**Which of the crystals that contain barium has the wanted effective hole mass**

This search runs through 11 crystals that contain barium, one calculation at a time, until one has an effective hole mass of 0.27 mₑ, within 0.06 mₑ. All calculations use PBE in GPAW 26.7.0. The starting point is the band gap of each candidate, which earlier calculations have already supplied:

| candidate | structure | band gap (eV) |
|---|---|---|
| BaTiH2Se2 | Pmm2 | 0.66 |
| BaCu2Se2 | I4/mmm | 0.42 |
| BaSrMg4Sb4 | P-3m1 | 0.90 |
| Ba2Al4AsP3 | P2_1 | 1.01 |
| Ba2NaLiPd2H6 | P-3m1 | 1.29 |
| BaSrHfTiO6 | Pmmm | 2.34 |
| BaMg2AsP | P4mm | 1.13 |
| Ba2TaBiSe6 | Fm-3m | 0.51 |
| BaSr2AsP | P4mm | 1.15 |
| BaZr2TiPb2O9 | P3m1 | 2.60 |
| BaCaMgTeO6 | F-43m | 2.24 |

The choice of candidates is guided by what earlier results show for crystals that contain barium: a larger band gap usually comes with a larger effective hole mass.

The first candidate is Ba2TaBiSe6, whose effective hole mass comes out at 0.48 mₑ. This is too high, so the next candidate should have a smaller band gap: BaCu2Se2, with 0.42 eV. It gives 0.29 mₑ. With this, the target of 0.27 mₑ is met within the tolerance, and the search among the crystals is over.